The goal is a band gap of 2.3 eV, with a tolerance of 0.1 eV. We go through 9 crystals that contain tin one at a time and calculate the band gap with PBE0 in VASP. Before these calculations, we relax all crystal structures with HSE06. Below, each candidate appears with its known mean atomic mass.

```
candidate   structure  mean atomic mass (u)
Zn2SnO4          Cmmm                    45
ZnSnP2          I-42d                    62
SiGeSn2O8       I-4m2                    39
SnSiO4            I-4                    35
Mg2GeSnO6        C2/m                    34
MgSn2SeS2      I4/mmm                    67
ZrSiGeSnO8      I-4m2                    37
SrSnO3         I4/mcm                    51
ZnSnO3            R3c                    46
```

The choice follows a trend in earlier results for crystals that contain tin: where the mean atomic mass is higher, the band gap is mostly smaller. A calculation on Mg2GeSnO6 opens the search and returns 5.0 eV. Too high, so we turn to SrSnO3, whose mean atomic mass of 51 u is higher. It gives 4.2 eV. Since the value is too high, the next choice is MgSn2SeS2, with a higher mean atomic mass of 67 u. The calculation returns 1.6 eV. We next calculate ZnSnP2, whose mean atomic mass of 62 u lies nearest to the estimate of about 63 u from a straight line through the last two results. It gives 2.3 eV. The search therefore ends with this crystal as the one sought.